Crystals that contain indium screened for a target effective electron mass

Which of 10 crystals that contain indium has an effective electron mass of 0.57 mₑ, within 0.02 mₑ? The effective electron mass is calculated with PBEsol in VASP 6.6.1, one candidate at a time.

Values of band gap for the candidates are known from earlier calculations and are given in the following table.

```
candidate	band gap (eV)
ScAl2In3N6 (P2/m)	0.968
Sr2YInSe5 (Cmc2_1)	1.262
YScIn2N4 (Pmm2)	1.431
Sc3InSi4O14 (C2)	4.037
GaInS3 (R3c)	0.353
Rb2InAgCl6 (Fm-3m)	0.764
AlIn5As3P3 (P3m1)	0.300
Y2AlInN4 (Pmm2)	1.302
Zn2AlIn3O8 (R-3m)	1.622
In5Cl9 (R-3c)	2.608
```

The selection was guided by earlier results for crystals that contain indium, according to which those with a larger band gap mostly have a larger effective electron mass.

The search begins with Sr2YInSe5, which gives 0.20 mₑ.

To raise the value, In5Cl9 is calculated (band gap 2.608 eV, larger): 0.54 mₑ.

Below target, hence a candidate with a larger band gap: Sc3InSi4O14 (band gap 4.037 eV) gives 0.65 mₑ.

Result after three runs: the interval from 2.608 eV to 4.037 eV is indicated for the band gap, but no candidate left untried lies inside it. The nearest value was 0.54 mₑ, found for In5Cl9. The search is recorded as ending without a match.